### Tuning the band gap of Hf3TeSe5 (single layer) by share of Se replaced by S

Target: band gap of 0.795 eV for Hf3TeSe5 (single layer), within 0.020 eV. Setting to vary: share of Se replaced by S. Calculations with PBE in Quantum ESPRESSO 7.5. We can compute at 0, 20, 60, 80 and 100 % and at no other settings.

Run 1, at 20 %, gives 0.530 eV. Too low. Probe at 80 % to find the direction. It gives 0.858 eV. From a straight line through the last two results: about 68 %. Nearest setting, 60 %, gives 0.794 eV. That is within the tolerance. We stop here.